**The minimum direct gap of GaInS3 (Cmc2_1) as a function of the strain along [100] under uniaxial stress**

The aim of this part is to find the strain along [100] under uniaxial stress at which the minimum direct gap of GaInS3 (Cmc2_1) reaches 3.118 eV, to within 0.007 eV, using HSE06+D3(BJ) calculations in the unnamed plane-wave code. Only the settings -3, -2, -1 and 0 % were available for the runs.

A first run was made at 0 % and gave 2.989 eV. A value below the target was obtained in the first run, which used a setting at one end of the range. The search is therefore continued on the one remaining side, with -1 %. The result is 3.049 eV. From a linear estimate based on the last two runs, the target should be reached at about -2.1 %. Running at the nearest available setting, -2 %, gives 3.102 eV. The previous step went the right way without getting far enough, and so the next run at -3 %, further on, gives 3.120 eV. This is close enough to the target of 3.118 eV, so the search ended after four runs. By interpolating between the runs, exactly 3.118 eV would correspond to a setting of about -2.89 %.